Which of the crystals that contain gallium has the wanted Debye temperature

The question is which of 15 crystals that contain gallium has a Debye temperature of 329.85 K, within 10.00 K. I calculate the Debye temperature with MACE-MPA-0 in MACE, one candidate at a time.

The volume per atom of each candidate is known from earlier calculations and appears in the table below.

```
candidate    structure  volume per atom (Å³)
AlGa4Sb2As3         Cm                  25.9
Ga7As3P4           R3m                  22.0
Al3Ga2Sb4As       Imm2                  28.5
CrGaO3             R3c                  10.2
AlGa4As4P         Imm2                  23.0
Al5GaP3N3         P3m1                  15.2
Ga2CuAuO4        P-6m2                  12.1
Sc5Ga2N7          R-3m                  10.9
GaFe3O6             R3                  10.6
Ga3BP2N2         P-4m2                  13.8
Al2Ga4As5P        P3m1                  23.2
GaCu2BS4         I-42m                  16.6
GaIn2P3           P3m1                  24.8
Ga4AsP3          P-43m                  21.5
Ga2BP3            P3m1                  17.7
```

Earlier results for crystals that contain gallium show that those with a larger volume per atom mostly have a lower Debye temperature, and I use that to guide the choice.

Ga7As3P4 goes first, at 351.60 K. Since the result lies above the target, I pick AlGa4As4P, whose volume per atom is larger at 23.0 Å³. It gives 331.50 K. AlGa4As4P meets the target with 331.50 K, after two runs.